Which of 10 films with (100) faces has an ionisation energy of 6.2 eV, within 0.1 eV? The ionisation energy is calculated with LDA in CP2K, one candidate at a time. The crystal structures were relaxed beforehand with HSE06.

For each candidate, the band gap is already available from previous calculations.

| candidate | crystal structure | film | band gap (eV) |
|---|---|---|---|
| Zn2GaNO2(100) | Cmc2_1 | 4.8 Å | 1.662 |
| Pb3O4(100) | Pbam | 10.2 Å | 1.433 |
| GeSn4Te5(100) | I4 | 19.7 Å | 0.682 |
| Ag2SnSeS2(100) | Cmc2_1 | 18.3 Å | 0.514 |
| Mg2CdSeS2(100) | Cmc2_1 | 18.5 Å | 2.201 |
| Ga2In3P5(100) | I-4m2 | 4.0 Å | 1.338 |
| Cd3Hg2SeS4(100) | I-4m2 | 6.3 Å | 0.977 |
| Bi2SO2(100) | Pnnm | 3.8 Å | 1.429 |
| Cd2SiSnP4(100) | I-4 | 14.4 Å | 0.909 |
| AlAgHg2S4(100) | I-42m | 8.6 Å | 1.313 |

In earlier results for films with (100) faces, the band gap and the ionisation energy mostly rise together: a larger band gap comes with a higher ionisation energy. The search uses this.

The calculation for Pb3O4(100), the first candidate, yields 6.6 eV.

The value lies above the target. Next comes Cd3Hg2SeS4(100), which has a smaller band gap, namely 0.977 eV, and gives 5.6 eV.

By a linear estimate from the last two results, the target corresponds to a band gap near 1.251 eV. AlAgHg2S4(100), with 1.313 eV, is the closest remaining candidate and gives 6.2 eV.

AlAgHg2S4(100) gives 6.2 eV and satisfies the requirement. In total, three runs were made.